## A search among films that contain gallium for a prescribed minimum direct gap

Which of 9 films that contain gallium has a minimum direct gap of 0.527 eV (tolerance 0.040 eV)? Candidates are evaluated sequentially with PBE in VASP. Previously calculated mean nearest-neighbour distances for all candidates are as follows.

```json
[
  {"candidate": "AlGaInAs3(010)", "crystal structure": "Cm", "film": "6.2 Å", "mean nearest-neighbour distance (Å)": 2.505},
  {"candidate": "Sc3Al2GaN6(11-20)", "crystal structure": "–", "film": "9 Å, Ga at the surface", "mean nearest-neighbour distance (Å)": 2.038},
  {"candidate": "AlGaO3(001)", "crystal structure": "C2/m", "film": "22.4 Å", "mean nearest-neighbour distance (Å)": 1.851},
  {"candidate": "Ga5SbAs4(11-20)", "crystal structure": "R3m", "film": "4.1 Å", "mean nearest-neighbour distance (Å)": 2.456},
  {"candidate": "Al4GaSb2As3(11-20)", "crystal structure": "R3m", "film": "6.3 Å", "mean nearest-neighbour distance (Å)": 2.515},
  {"candidate": "Al4GaAs5(11-20)", "crystal structure": "R3m", "film": "8.1 Å", "mean nearest-neighbour distance (Å)": 2.460},
  {"candidate": "Al2GaSb3(010)", "crystal structure": "Imm2", "film": "13.2 Å", "mean nearest-neighbour distance (Å)": 2.687},
  {"candidate": "Al2Ga2SbP2N(11-20)", "crystal structure": "–", "film": "8 Å, N at the surface", "mean nearest-neighbour distance (Å)": 2.167},
  {"candidate": "AlGaIn2Sb4(010)", "crystal structure": "Cm", "film": "11.4 Å", "mean nearest-neighbour distance (Å)": 2.733}
]
```

For films that contain gallium, a smaller minimum direct gap is mostly found together with a larger mean nearest-neighbour distance, according to earlier results. Candidates are chosen accordingly.

Initial candidate: AlGaO3(001), with 1.660 eV. Since the result is too high, the next candidate has a larger mean nearest-neighbour distance. Al4GaSb2As3(11-20), with 2.515 Å, gives 0.221 eV. Assuming a straight line through the last two results, the target lies at a mean nearest-neighbour distance of about 2.374 Å. Ga5SbAs4(11-20) (2.456 Å) is closest and yields 1.598 eV. Linear estimate: mean nearest-neighbour distance of about 2.502 Å. Among the remaining candidates, AlGaInAs3(010) (2.505 Å) is nearest and yields 0.917 eV. The search ends without a match. Based on the results so far and the rule guiding the search, the sought crystal should have a mean nearest-neighbour distance between 2.505 Å and 2.515 Å, but none of the untried candidates falls in this range. The closest result is that of Al4GaSb2As3(11-20), with 0.221 eV.